At which strain along [0001] under uniaxial stress does the density of SiC (P3m1) come to 3.10 g/cm³, within 0.01 g/cm³? Calculations with PBEsol in VASP 6.6.1 are used to answer this. Runs can be performed at 0, +1.5, +3 and +4.5 %, and at no other setting.

The search starts at 0 %, with a result of 3.22 g/cm³. It is known that stretching a crystal usually lowers its density. As the value was too high, the search moved to +3 %, and the result was 3.14 g/cm³.

A linear estimate based on the last two runs points to about +4.5 %, and the nearest available setting, +4.5 %, yields 3.10 g/cm³. This lies within the tolerance of the target value, and the search ends here.